The search covers 10 crystals of space group P-3m1, and ends when a candidate with a maximum zone-centre phonon frequency without LO shift of 486 cm⁻¹, within 20 cm⁻¹, is found. Each SevenNet-0 calculation is done in SevenNet.

Each candidate's volume per atom is already known from earlier work and is given in the table below.

| candidate | volume per atom (Å³) |
|---|---|
| Sr3Sc2ZrO9 | 14.382 |
| ScGaAu2Se4 | 26.220 |
| HfMo3N4 | 10.575 |
| ZrMoN2 | 10.966 |
| CaAl2Si2 | 21.343 |
| Sr2ZrHfS6 | 25.494 |
| VMnAs2 | 16.129 |
| Ni3RuSi2 | 11.651 |
| Ti2InN3 | 10.658 |
| HfNbIn2Si2 | 19.003 |

Candidates are picked using a trend seen in earlier results for crystals of space group P-3m1, where a larger volume per atom mostly goes with a lower maximum zone-centre phonon frequency without LO shift.

The first candidate is Sr3Sc2ZrO9, with a maximum zone-centre phonon frequency without LO shift of 722 cm⁻¹. This is too high, so a crystal with a larger volume per atom is tried next: HfNbIn2Si2, whose volume per atom is 19.003 Å³. It gives 211 cm⁻¹. A straight line through the last two results puts the target at a volume per atom of about 16.516 Å³. Of the candidates left, VMnAs2 comes nearest (16.129 Å³), and it gives 252 cm⁻¹. Search closed after three runs. On the evidence gathered, the wanted volume per atom should lie between 14.382 Å³ and 16.129 Å³. None of the candidates not yet calculated falls in that window. Of those calculated, VMnAs2 came nearest, at 252 cm⁻¹.